Here is how I found the biaxial strain in the (001) plane at which La2MgTiO6 (P2_1/c) has a strain normal to the plane of 2.54 %, to within 0.20 %. All runs were done with PBE in VASP 6.6.1. I should add that I can only run the calculations at -3, -1.5, +1.5 and +3 % and at nothing in between.

To begin with I tried -1.5 %, which gave 1.26 %.

Since the value was too low and a crystal that is stretched in a plane usually gets thinner across it, the sensible next step was -3 %. It gave 2.67 %. Since this lies within the tolerance, the search was complete after two runs.